## Selection of a crystal with a target effective hole mass from crystals of four elements

The target is an effective hole mass of 0.61 mₑ, within 0.04 mₑ, among 13 crystals of four elements. The effective hole mass is obtained for one candidate at a time from r2SCAN calculations in VASP. All values refer to crystal structures that had been relaxed with PBEsol in an earlier step. The band gap of each candidate is known from earlier calculations and is listed below.

| candidate | band gap (eV) |
|---|---|
| LaB2ClO4 (P-1) | 5.292 |
| CdSnTeS (P3m1) | 0.678 |
| Al3Ga4InSb8 (P1) | 0.495 |
| ScTaPb2O6 (Amm2) | 3.193 |
| Si3Ge3SnC (Pmm2) | 0.298 |
| ZrHfSi2S8 (I-4m2) | 1.973 |
| Ba2TaBiS6 (Fm-3m) | 1.324 |
| Mg2CdC3N6 (C2/m) | 3.406 |
| Zn2In2CdO6 (R3m) | 0.709 |
| Al6GaInN8 (Pm) | 2.996 |
| Cs2TiAg2Se4 (P4_2/mcm) | 1.473 |
| Sc2GaInO6 (P-3m1) | 2.747 |
| MgZnAl4O8 (F-43m) | 5.221 |

In earlier results for crystals of four elements, the band gap and the effective hole mass mostly rise together: a larger band gap goes with a larger effective hole mass. This is used to select candidates.

The search begins with Si3Ge3SnC, which gives 0.14 mₑ. This is too low, so a crystal with a larger band gap is taken next: ZrHfSi2S8, whose band gap is 1.973 eV. It gives 0.98 mₑ. A straight line through the last two results puts the target at a band gap of about 1.235 eV. Ba2TaBiS6 comes nearest among those left, at 1.324 eV. It gives 0.60 mₑ. This identifies the crystal sought, after three runs.